Goal: find the biaxial strain in the (100) plane that brings the density of ZrTiN2 (P4/mmm) to 6.233 g/cm³ within 0.009 g/cm³, using PBE calculations in VASP. I can run the calculation at 0, +0.75, +1.5 and +2.25 % and at no other setting.

The first run, at 0 %, gives 6.296 g/cm³.

Status: the value is too high. From physics, stretching a crystal usually lowers its density. I therefore ran +0.75 % next, which returned 6.232 g/cm³.

The result is within tolerance of the target, so no further runs are needed. Total: two runs.

An interpolation between the runs puts the exact value of 6.233 g/cm³ at about +0.738 %.